The biaxial strain in the (001) plane that gives SiGe3O8 (Immm) a chosen strain normal to the plane

The target is a strain normal to the plane of 1.907 % for SiGe3O8 (Immm), within 0.200 %. The setting to vary is biaxial strain in the (001) plane. Each run uses rigid-ion Morse in LAMMPS. The settings at which a calculation may be performed are restricted to -3, -1.5, +1.5 and +3 %.

The search begins at -1.5 %. There the value is 0.894 %.

So far the result was too low. It is known that a crystal that is stretched in a plane usually gets thinner across it. That pointed to -3 % as the next setting. The run gave 1.852 %. This is within the tolerance. The search ends here.